Goal: a maximum zone-centre phonon frequency without LO shift of 2004.3 cm⁻¹ (within 2.0 cm⁻¹) for ZnCd2C3N6 (C2/m), reached by changing the biaxial strain in the (010) plane. Calculations were done with PBEsol in the unnamed plane-wave code. Calculations could be set up at -1, 0, +1 and +2 % and at no other settings.

We started at 0 %, which gave 2024.2 cm⁻¹. Because the value was too high and one run gave no direction, we made a second run at -1 %. It came out at 2034.3 cm⁻¹. The last two runs, joined by a straight line, pointed to about +2.0 %. The next run was at +2 %, the nearest available setting, and gave 2003.7 cm⁻¹. It lay within the tolerance, and the search stopped there.